Out of 8 sheets that contain sulfur, I looked for one with an electron affinity of 5.093 eV, within 0.060 eV. Each candidate was calculated in turn using r2SCAN+rVV10 in VASP. The geometries come from an earlier relaxation with r2SCAN+D3(BJ).

The following table shows the band gap of each candidate, which was obtained in earlier calculations.

```
candidate          form  band gap (eV)
WMoS4      single layer            1.9
WSeS       single layer            1.8
Zr3Se2S4   single layer            1.3
WS2            4 layers            1.3
PtSeS          2 layers            1.2
Bi2S3          2 layers            1.1
ZrSnS4         3 layers            0.5
Zr2HfSnS8      2 layers            1.2
```

Previous results indicate that, for sheets that contain sulfur, those with a larger band gap tend to have a smaller electron affinity. I used this to select the candidates. I began with ZrSnS4, which gives 6.398 eV. Since the result is too high, I moved to Bi2S3, whose band gap is larger at 1.1 eV, and this gives 5.272 eV. As this is too high, a crystal with a larger band gap was needed, and PtSeS, at 1.2 eV, gives 5.105 eV. This is within the tolerance, so this crystal is the one that was being looked for.